**Which of the films that contain silicon has the required work function**

The problem is to find which of 11 films that contain silicon has a work function of 4.150 eV, within 0.050 eV. The work function is calculated with r2SCAN in the unnamed plane-wave code, for one candidate at a time. We begin from the values of mean nearest-neighbour distance found in earlier calculations, which are given for each candidate in the table.

| candidate | crystal structure | film | mean nearest-neighbour distance (Å) |
|---|---|---|---|
| ScNbSi2(010) | Pmc2_1 | 15.6 Å | 2.526 |
| NbSi2(100) | I4/mmm | 8.2 Å | 2.575 |
| Ni2SiGe(100) | P2_1 | 4.5 Å | 2.327 |
| Zr3RuW2Si3(010) | – | 12 Å, Si at the surface | 2.591 |
| Zr2Ni5Pd5Si5Ge3(100) | – | 8 Å, Zr at the surface | 2.375 |
| PdSi(100) | Pnma | 5.5 Å | 2.397 |
| CoIrSiGe(100) | P2_1 | 4.7 Å | 2.363 |
| HfTiSi3Ge(100) | C2 | 6.4 Å | 2.580 |
| PtSi(001) | Pnma | 8.9 Å | 2.394 |
| Co3Ni5Ir2Si20(11-20) | – | 9 Å, Ir at the surface | 2.304 |
| Zr3PtRuW2Si2(010) | – | 12 Å, Pt at the surface | 2.590 |

Since earlier results for films that contain silicon show that a larger mean nearest-neighbour distance mostly accompanies a smaller work function, we let the mean nearest-neighbour distance guide the choice. For NbSi2(100), the first candidate, the work function is found to be 4.479 eV. As the result is too high, we proceed to Zr3RuW2Si3(010), whose mean nearest-neighbour distance of 2.591 Å is larger. The calculation gives 3.907 eV. Too low a value calls for a smaller mean nearest-neighbour distance. The next candidate is HfTiSi3Ge(100), at 2.580 Å, and it yields 4.146 eV. The value is within the tolerance of the target, and this crystal is the one sought.